# Determination of the biaxial strain in its plane that yields a prescribed mean nearest-neighbour distance in Nb2Se3S (single layer)

Calculations with PBEsol in VASP are used to find the biaxial strain in its plane for which Nb2Se3S (single layer) attains a mean nearest-neighbour distance of 2.5244 Å, to within 0.0008 Å. The settings considered here are restricted to 0, +0.75, +1.5 and +2.25 %.

Starting at 0 %, the calculation gives 2.5133 Å.

It is known that stretching a crystal usually moves its atoms apart. With the current value too low, the calculation was therefore repeated at +1.5 %, which yielded 2.5242 Å. The result is therefore sufficiently close to the target of 2.5244 Å, and no further runs were needed.